# Target minimum direct gap among crystals that contain lithium

Among 12 crystals that contain lithium, one with a minimum direct gap of 1.2 eV, within 0.1 eV, is sought. Candidates are calculated one at a time with r2SCAN+D3(BJ)-ATM in the unnamed code. Values of formation energy for the candidates, taken from earlier calculations:

| candidate | structure | formation energy (eV/atom) |
|---|---|---|
| LiAg3O2 | R-3m | -0.58 |
| Li2GaInO4 | C2/m | -2.07 |
| LiBiTeO6 | Imma | -1.11 |
| Na2LiCuTe2 | P-6m2 | -0.85 |
| Na2LiRh3O6 | C2/m | -1.39 |
| Li2In2SeS3 | C2 | -1.15 |
| LiTaO3 | R3c | -2.97 |
| Li2TiF6 | P4_2/mnm | -3.52 |
| LiAgO | I4/mmm | -1.14 |
| Li2TaNbO6 | R-3 | -2.87 |
| LiInTe2 | I-42d | -0.77 |
| LiAuO | I4/mmm | -1.09 |

The choice is guided by earlier results for crystals that contain lithium: where the formation energy is higher, the minimum direct gap is mostly smaller.

For Li2TiF6, the first candidate, the minimum direct gap is 5.1 eV. To bring the value down, LiInTe2 with a higher formation energy (-0.77 eV/atom) is calculated next: 2.0 eV. This is too high, so a crystal with a higher formation energy comes next: LiAg3O2, with -0.58 eV/atom. It gives 1.2 eV. With the result inside the tolerance of the target, this crystal is the one sought. The search took three runs.